In this section I try to find which of 16 crystals that contain niobium has a longitudinal speed of sound of 5.814 km/s to within 0.100 km/s, calculating the longitudinal speed of sound of one candidate after another with PBEsol in the unnamed code.

From earlier calculations, the mean nearest-neighbour distance is available for every candidate, as shown in the following table.

| candidate | mean nearest-neighbour distance (Å) |
|---|---|
| NbC (WC type) | 2.258 |
| TaNbMo (P3m1) | 2.754 |
| Nb2W2C3 (I4/mmm) | 2.126 |
| NbWSi2 (Immm) | 2.545 |
| Nb2AlN (R-3m) | 2.347 |
| Ti2NbCN2 (I4/mmm) | 2.112 |
| Nb4AlSiN2 (P-6m2) | 2.318 |
| NbMoSi (P3m1) | 2.529 |
| KSrNb2O6 (P4/mmm) | 2.163 |
| Nb2S5 (C2/m) | 2.285 |
| Nb3Mo3C2N4 (P-3m1) | 2.191 |
| TiNbAlW (P4mm) | 2.737 |
| Nb4VC2N3 (P-6m2) | 2.181 |
| Nb3AlC2 (P6_3/mmc) | 2.290 |
| NbAlC2 (P-6m2) | 2.175 |
| NbAl2Ir (P4/mmm) | 2.754 |

Among crystals that contain niobium, previous results suggest that when the mean nearest-neighbour distance is larger, the longitudinal speed of sound is mostly lower, so this relation was used to select candidates.

Starting with Nb3Mo3C2N4, the longitudinal speed of sound comes out as 8.491 km/s.

Because the last result is too high, NbWSi2 was taken next, as its mean nearest-neighbour distance of 2.545 Å is larger, and the calculation gives 5.744 km/s.

This meets the target of 5.814 km/s within the tolerance, so the search ends with this crystal after two runs.